The task is to find which of 16 crystals of space group R3m has a minimum direct gap of 3.19 eV, within 0.20 eV. The minimum direct gap is calculated for one candidate at a time, with HSEsol in VASP 6.6.1. The crystal structures had been relaxed beforehand with a different method, r2SCAN. The following list gives the known mean atomic mass for all candidates.

```
candidate  mean atomic mass (u)
Al3In2P5                     47
GaB4N5                       18
Cd5Te4S                     110
SiGe                         50
KNbO3                        36
AlHgSbS                      95
WSiSn2O8                     48
ScB4N5                       16
Na2Ti3Cl8                    36
ScGe3H3O6                    28
Ga2AsP                       61
ZnAlSbS                      62
HgCdSe2                     118
MgSnN2                       43
ZnBeTeS                      59
Al2B3As5                     46
```

Since earlier results for crystals of space group R3m show that a higher mean atomic mass mostly comes with a smaller minimum direct gap, we choose the next candidate with this in mind.

The first candidate is Cd5Te4S, whose minimum direct gap comes out at 0.98 eV. That is too low, so the next candidate should have a lower mean atomic mass: ZnAlSbS, with 62 u, which gives 0.53 eV. The result for ZnAlSbS does not follow the expected trend and lies further from the target. So the mean atomic mass is not all that counts, and the search goes on. Since the result is below the target, we turn to a crystal with a lower mean atomic mass, namely ScB4N5 (16 u). It gives 3.31 eV. We have therefore found the crystal in question and can stop here.